## Which of the crystals of space group R3m has the desired minimum optical phonon frequency

The aim of this search is to find which of 13 crystals of space group R3m has a minimum optical phonon frequency of 179.3 cm⁻¹, within 3.0 cm⁻¹. The minimum optical phonon frequency is calculated with PET-MAD-S 1.6+D3(BJ) in UPET for one candidate at a time.

The known values of the mean atomic mass for the candidates are collected in the following table.

```
candidate	mean atomic mass (u)
Zn2CdHgS4	72
Al3Ga2As5	60
ZnPbTeSe	120
ZnSnSe2	86
Hg4Te3Se	158
CdZnS2	60
Zn3Be2SeS4	42
SiPbCS	70
ZnSiN2	30
CdHg4S5	108
AlGa4As5	68
GaAlP2	40
GaAgTeS	84
```

Earlier results for crystals of space group R3m indicate that a higher mean atomic mass mostly goes together with a lower minimum optical phonon frequency. The choice of candidates was based on this.

For CdZnS2, the first candidate, the minimum optical phonon frequency is 30.7 cm⁻¹. With the result too low, ZnSiN2 is chosen next for its lower mean atomic mass of 30 u. It gives 180.9 cm⁻¹. This value meets the target within the tolerance, so this crystal is the one being looked for.